Among 12 crystals of two elements, we look for one that reaches a volume per atom of 13.89 Å³, within 0.80 Å³, calculating each candidate with PBE in the unnamed code.

The known mean atomic mass of all candidates appears in the following table.

\begin{tabular}{lr}
\hline
candidate & mean atomic mass (u) \\
\hline
TaAs (P6\_3/mmc) & 127.94 \\
B2P (C2/m) & 17.53 \\
Hg2Ge3 (Pm-3m) & 123.81 \\
HfC5 (R-3m) & 39.76 \\
Sn2Sb3 (R-3c) & 120.54 \\
Co2Ru (antifluorite) & 72.98 \\
V2O5 (I4/mmm) & 25.98 \\
Ga2N (C222) & 51.15 \\
Mg2Sn (antifluorite) & 55.77 \\
Si4C (I4\_1/a) & 24.87 \\
Mg2H3 (Cmmm) & 10.33 \\
CuO (CsCl type) & 39.77 \\
\hline
\end{tabular}

Earlier results for crystals of two elements show that those with a higher mean atomic mass mostly have a larger volume per atom, and this guides the choice of the next candidate. We begin with CuO and obtain 9.15 Å³. This is too low, so the next candidate has a higher mean atomic mass: Co2Ru, with 72.98 u. It gives 14.18 Å³. This crystal is therefore the one the search looks for.